**Selection of crystals that contain antimony by density**

Among 8 crystals that contain antimony, one is sought whose density equals 4.11 g/cm³, to within 0.10 g/cm³. Candidates are calculated one after another with r2SCAN, using GPAW.

The candidates and their known values of the mean atomic mass are presented in the following table.

\begin{tabular}{lrr}
\hline
candidate & structure & mean atomic mass (u) \\
\hline
Ge2Sb2Te5 & Cm & 114.09 \\
AlGa2SbP2 & P3m1 & 58.36 \\
In4SbP3 & P-43m & 84.25 \\
LiAg2Sb & Heusler & 86.11 \\
GaAlSb2 & P3m1 & 85.06 \\
Ge2Sb2S5 & Cm & 61.01 \\
LiPd2Sb & Heusler & 85.39 \\
Ge2Sb2Se5 & Cm & 87.07 \\
\hline
\end{tabular}

The choice of candidates rests on earlier findings for crystals that contain antimony, according to which their mean atomic masses and densities mostly increase together.

The first candidate is GaAlSb2, and its density comes out at 4.85 g/cm³.

The value lies above the target. The next candidate is therefore In4SbP3, with a lower mean atomic mass of 84.25 u, and its calculation yields 5.03 g/cm³.

The result for In4SbP3 moved away from the target, contrary to the rule of thumb, which shows that the mean atomic mass does not determine the outcome alone. The search continues nonetheless. As the result is too high, Ge2Sb2S5 is chosen next, its mean atomic mass of 61.01 u being lower. It produces 4.09 g/cm³.

Accordingly, this is the crystal sought, and no further candidates need to be examined.